Which of 13 crystals that contain cadmium has a density of 4.60 g/cm³, within 0.20 g/cm³? We calculate the density for one candidate at a time, with PBEsol in VASP.

The mean atomic mass is already known for every candidate. The table lists it.

| candidate | structure | mean atomic mass (u) |
|---|---|---|
| V12CdHgGe2 | Fm-3 | 67 |
| Cd2GeSnAs4 | Aem2 | 89 |
| CdCuSb | half-Heusler | 99 |
| Cd5Se4S | R-3m | 91 |
| Mg3Zn3Cd4Hg2S12 | P31m | 63 |
| Zn6Cd2SeS7 | Cm | 58 |
| RbYCdAs2 | Cmc2_1 | 87 |
| CdCoIrSi | P4mm | 98 |
| CdSiSbP | R3m | 73 |
| Cd2SO | P-4m2 | 68 |
| HfCdAs2O8 | I-4m2 | 47 |
| BaCdW2O8 | I-4 | 62 |
| CdAg | WC type | 110 |

For crystals that contain cadmium, earlier results link mean atomic mass and density. Where the mean atomic mass is higher, the density is mostly higher too. This helps us pick candidates.

First we calculate RbYCdAs2. Its density is 5.43 g/cm³. The value is above the target. Next comes Cd2SO, whose mean atomic mass is lower at 68 u. The result is 5.63 g/cm³. The result for Cd2SO moved away from the target, against the rule of thumb. So the mean atomic mass is not all that counts. We continue the search. Since the result is too high, the next candidate should have a lower mean atomic mass. We take Zn6Cd2SeS7 (58 u) and get 4.56 g/cm³. The result is close enough to 4.60 g/cm³, and the search stops here.